Of 10 crystals of three elements, which reaches an effective hole mass of 0.603 mₑ (tolerance 0.010 mₑ)? Each candidate is calculated in turn with RPBE in PySCF 2.15.1. All structures had been relaxed with PBEsol prior to the calculations. Minimum direct gap of each candidate, from earlier calculations:

```
candidate                  minimum direct gap (eV)
LiAgCl2 (P4/mmm)                               3.9
Al3SbAs2 (P3m1)                                0.7
TiSnO3 (cubic perovskite)                      1.1
TiCdN2 (R-3m)                                  1.2
Cd2PbS3 (Cc)                                   2.1
BiSbTe3 (Pnma)                                 0.4
BaCa2S3 (P-3m1)                                2.8
Al4AsP3 (R3m)                                  2.4
Sc5GaN6 (P2/m)                                 0.4
CaPbTe2 (R-3m)                                 1.5
```

Earlier results for crystals of three elements show that a larger minimum direct gap mostly goes with a larger effective hole mass. This guides the choice of the next candidate.

Starting with Al3SbAs2, the effective hole mass comes out as 0.235 mₑ. Since the value is below the target, Al4AsP3 follows, with its larger minimum direct gap of 2.4 eV. It gives 0.350 mₑ. Being below the target, this result points to a crystal with a larger minimum direct gap. LiAgCl2, whose minimum direct gap is 3.9 eV, gives 0.605 mₑ. The target was 0.603 mₑ, and this crystal meets it. Search stopped after three runs.